Fermi velocity of AlNi (CsCl type) as a function of shear strain between [001] and [110]

At which shear strain between [001] and [110] does the Fermi velocity of AlNi (CsCl type) come to 9.683 ×10⁵ m/s, within 0.009 ×10⁵ m/s? Calculations with HSE06 in the unnamed plane-wave code are used to answer this. Only the following settings can be computed: 0, +2.25, +4.5 and +6.75 %.

At 0 %, the first calculation gives 9.603 ×10⁵ m/s. Starting from an extreme setting gave a value that is too low. That leaves settings on one side only, and the next run, with +4.5 %, gives 9.688 ×10⁵ m/s. This run is within the tolerance. No further settings are tried. An interpolation between the runs puts the exact value of 9.683 ×10⁵ m/s at about +4.24 %.